Using Quantum ESPRESSO with revPBE+D3(BJ), we search for the thickness of a film with (001) faces at which the band gap of CsBr (rock salt) equals 4.14 eV to within 0.02 eV. The crystal structures were not relaxed with the same method. That step had already been done with PBEsol. We are restricted here to a fixed set of settings, namely 3.6, 7.2, 10.8 and 14.4 Å.

The first run, at 7.2 Å, gives 4.42 eV. This is too high, and a single run does not tell us which way to go, so we make a second run at 3.6 Å. It gives 4.15 eV. So 3.6 Å is the answer, with a value of 4.15 eV. We needed two runs to reach it.